Which of the 9 crystals that contain caesium has a band gap of 0.95 eV? A result within 0.20 eV is accepted, and the band gap is obtained for each candidate separately from G0W0@PBE calculations in VASP. The calculations were performed on structures previously relaxed with r2SCAN. For all candidates, the mean atomic mass is known in advance. The values are as follows.

```json
[
  {"candidate": "CsPbCl3", "structure": "cubic perovskite", "mean atomic mass (u)": 89},
  {"candidate": "CsZnCl3", "structure": "cubic perovskite", "mean atomic mass (u)": 61},
  {"candidate": "CsPbBr3", "structure": "cubic perovskite", "mean atomic mass (u)": 116},
  {"candidate": "Cs2ZrCl6", "structure": "Fm-3m", "mean atomic mass (u)": 63},
  {"candidate": "Cs2SnCl6", "structure": "Fm-3m", "mean atomic mass (u)": 66},
  {"candidate": "CsSnIBr2", "structure": "P4/mmm", "mean atomic mass (u)": 108},
  {"candidate": "Cs2PtC2", "structure": "P-3m1", "mean atomic mass (u)": 97},
  {"candidate": "CsBiF4", "structure": "R-3m", "mean atomic mass (u)": 70},
  {"candidate": "CsGaS2", "structure": "C2/c", "mean atomic mass (u)": 67}
]
```

Among crystals that contain caesium, a higher mean atomic mass has mostly been found to go with a smaller band gap. The choice of candidates is guided accordingly.

The first candidate is CsGaS2, and its band gap is found to be 4.85 eV.

Since the result exceeds the target, the next candidate should have a higher mean atomic mass. Cs2PtC2 is chosen (97 u), and 1.74 eV is obtained.

A straight line through the last two results puts the target at a mean atomic mass of about 105 u. Of the remaining candidates, CsSnIBr2 comes nearest (108 u), and it gives 0.96 eV.

The crystal sought has thus been found, after three runs.